**Selecting among crystals that contain cadmium by band gap**

Which of 9 crystals that contain cadmium has a band gap of 1.560 eV, within 0.060 eV? Calculations in GPAW with PBE0@PBE answer this, one candidate after another. All structures had already been relaxed with PBE. This is a different method from the one used for the values.

We know the mean atomic mass of each candidate in advance. The table shows these values.

```
candidate	structure	mean atomic mass (u)
CdSbS2Cl	Pnma	66.75
Cd3Te2Se	P6_3mc	111.90
CdHgS2	Pmm2	94.28
Zn2CdO3	Cm	48.53
Zn2CdO3	Imm2	48.53
Cs2CdClF3	Immm	67.24
ZnCd5Se5S	Pm	87.86
Cd3HgSeS3	P3m1	89.12
MgCd3Se4	P3m1	84.68
```

Earlier results for crystals that contain cadmium help here. In them, mean atomic mass and band gap mostly move in opposite directions. The choice of candidate follows from this. First, Zn2CdO3 (Imm2) is calculated. Its band gap is 2.362 eV. This is above the target. A higher mean atomic mass should help. CdSbS2Cl has a mean atomic mass of 66.75 u, and its result is 3.117 eV. The result for CdSbS2Cl moved away from the target. This goes against the rule of thumb. So the mean atomic mass is not all that counts. The search goes on. Since the result is too high, the next candidate has a higher mean atomic mass. It is Cd3HgSeS3, whose mean atomic mass is 89.12 u. The calculation gives 1.590 eV. The value meets the target of 1.560 eV. The search ends with this crystal.